One candidate at a time, the minimum direct gap is calculated with rev-vdW-DF2 in VASP until one of 15 sheets that contain tin gives 2.401 eV within 0.080 eV.

Earlier calculations give the following mean nearest-neighbour distance for the candidates.

```json
[
  {"candidate": "SnPbTeSe", "form": "single layer", "mean nearest-neighbour distance (Å)": 2.88},
  {"candidate": "SnF4", "form": "2 layers", "mean nearest-neighbour distance (Å)": 1.97},
  {"candidate": "HfSn2SeS5", "form": "2 layers", "mean nearest-neighbour distance (Å)": 2.57},
  {"candidate": "SnAsSe3", "form": "2 layers", "mean nearest-neighbour distance (Å)": 2.50},
  {"candidate": "Sn2SeS", "form": "3 layers", "mean nearest-neighbour distance (Å)": 2.68},
  {"candidate": "SnSb2Te4", "form": "parallel, Te over Sb", "mean nearest-neighbour distance (Å)": 3.08},
  {"candidate": "SnBiSbS4", "form": "single layer", "mean nearest-neighbour distance (Å)": 2.78},
  {"candidate": "MgSnP2S6", "form": "single layer", "mean nearest-neighbour distance (Å)": 2.20},
  {"candidate": "Hf4TiSnS12", "form": "2 layers", "mean nearest-neighbour distance (Å)": 2.50},
  {"candidate": "SnPbO2", "form": "3 layers", "mean nearest-neighbour distance (Å)": 2.28},
  {"candidate": "Sn2Pb2TeS3", "form": "single layer", "mean nearest-neighbour distance (Å)": 2.72},
  {"candidate": "HgSnSe2", "form": "single layer", "mean nearest-neighbour distance (Å)": 2.70},
  {"candidate": "ZnSnS2", "form": "single layer", "mean nearest-neighbour distance (Å)": 2.44},
  {"candidate": "Ge6Sn2Se5S3", "form": "2 layers", "mean nearest-neighbour distance (Å)": 2.54},
  {"candidate": "PtSnP2Se6", "form": "single layer", "mean nearest-neighbour distance (Å)": 2.30}
]
```

Guide for the search: in sheets that contain tin, earlier results pair a larger mean nearest-neighbour distance mostly with a smaller minimum direct gap.

Starting with PtSnP2Se6, the minimum direct gap comes out as 0.985 eV.

Since the value is below the target, SnF4 follows, with its smaller mean nearest-neighbour distance of 1.97 Å. It gives 3.633 eV.

Linear estimate from the last two results: mean nearest-neighbour distance about 2.12 Å. Closest remaining candidate MgSnP2S6 (2.20 Å) gives 2.397 eV.

The target was 2.401 eV, and this crystal meets it. Search stopped after three runs.